Take SrSc2PbO6 (P4/mmm). Which pressure gives it a volume per atom of 13.3 Å³, to within 0.1 Å³? We'll find out by running PBEsol in Quantum ESPRESSO. We can't pick any setting we like. We can run at 0, 3, 6 and 9 GPa, and only there.

We start at 0 GPa. That gives 13.6 Å³. The last value was too high. We know pressure lowers the volume per atom. That tells us the side to search. 6 GPa is next, and it gives 13.0 Å³. The straight line through the last two results reaches the target near 3.0 GPa. So next is 3 GPa, the closest we have. That gives 13.3 Å³. That is close enough to 13.3 Å³. The search is done after three runs.